# Pressure and the lattice parameter c of AlInAsP (Pmm2)

We seek the pressure at which AlInAsP (Pmm2) has a lattice parameter c of 5.758 Å, within 0.003 Å. The answer comes from WC calculations in SIESTA 5.4.2. Only the settings 0, 0.5, 1 and 1.5 GPa are available for runs.

We start at 1.5 GPa. The result is 5.750 Å.

The value so far is too low. It is known that pressure usually shortens the lattice parameters. The next run therefore used 1 GPa and gave 5.764 Å. Between the neighbouring settings 1 GPa and 1.5 GPa, the result passes the target of 5.758 Å. Neither result is within the tolerance. The closest value is 5.764 Å, from 1 GPa. A straight line between the two points meets the target at about 1.21 GPa.